InFe3O6 (R3): maximum atomic spin moment against biaxial strain in the (0001) plane

For InFe3O6 (R3), the maximum atomic spin moment should be 3.796 μB, within 0.004 μB. Which biaxial strain in the (0001) plane gives this? PBEsol calculations in VASP are used to find out. The choice of setting is limited to -1.5, 0, +1.5 and +3 %.

Start at 0 %. The result is 3.768 μB. The result is too low. To find which way to go, the next run is at −1.5 %. It gives 3.735 μB. Draw a straight line through the last two results. It meets the target near +1.3 %. So the next run is at +1.5 %, which gives 3.795 μB. That is close enough. The search took three runs.